### A target refractive index among crystals that contain oxygen

Among 14 crystals that contain oxygen, we look for one with a refractive index of 2.298 ± 0.020. Candidates are calculated one by one with SOGGA in VASP 6.6.1.

The band gap of every candidate is known from earlier calculations and listed below.

```json
[
  {"candidate": "HfO2", "structure": "rutile", "band gap (eV)": 3.90},
  {"candidate": "TeO3", "structure": "R-3c", "band gap (eV)": 1.36},
  {"candidate": "Y2O3", "structure": "R-3c", "band gap (eV)": 4.35},
  {"candidate": "LiTaO3", "structure": "cubic perovskite", "band gap (eV)": 2.29},
  {"candidate": "YAlO3", "structure": "R-3c", "band gap (eV)": 5.01},
  {"candidate": "TaAgO3", "structure": "cubic perovskite", "band gap (eV)": 1.58},
  {"candidate": "SiO2", "structure": "rutile", "band gap (eV)": 5.34},
  {"candidate": "Hf3SiO8", "structure": "Immm", "band gap (eV)": 2.67},
  {"candidate": "HfSiO4", "structure": "I4_1md", "band gap (eV)": 3.25},
  {"candidate": "YAl3O6", "structure": "R3", "band gap (eV)": 4.94},
  {"candidate": "SrTiO3", "structure": "R-3", "band gap (eV)": 3.71},
  {"candidate": "BaTiO3", "structure": "P4mm", "band gap (eV)": 1.82},
  {"candidate": "Y3AlO6", "structure": "R3", "band gap (eV)": 4.53},
  {"candidate": "GeO2", "structure": "rutile", "band gap (eV)": 1.65}
]
```

In earlier results on crystals that contain oxygen, the refractive index was mostly lower for those with a larger band gap. This trend guides the choice.

For BaTiO3, the first candidate, the calculated refractive index is 2.529. Since the value exceeds the target, we pick HfSiO4, with a larger band gap of 3.25 eV. Its result is 2.094. The last two results, joined by a straight line, point to a band gap of roughly 2.58 eV. Among those left, Hf3SiO8 is closest at 2.67 eV, and its result is 2.155. The value is too low. Moving to a smaller band gap, we take LiTaO3, whose band gap is 2.29 eV, and obtain 2.306. This is the crystal the search was looking for. It took four runs.